Calculations with PBE in Quantum ESPRESSO are used to answer one question: at which strain along [1-100] under uniaxial stress does TiAs (P6_3/mmc) reach a mean nearest-neighbour distance of 2.5652 Å, within 0.0006 Å? The available settings are limited to -1.5, -1, -0.5 and 0 %. Other settings cannot be computed.

We start at 0 %. The result is 2.5696 Å.

Here the result is too high. Since stretching a crystal usually moves its atoms apart, we can tell where to look rather than guess. The next run uses −0.5 %, and it yields 2.5656 Å. This is within the tolerance of the target, so the search ends after two runs.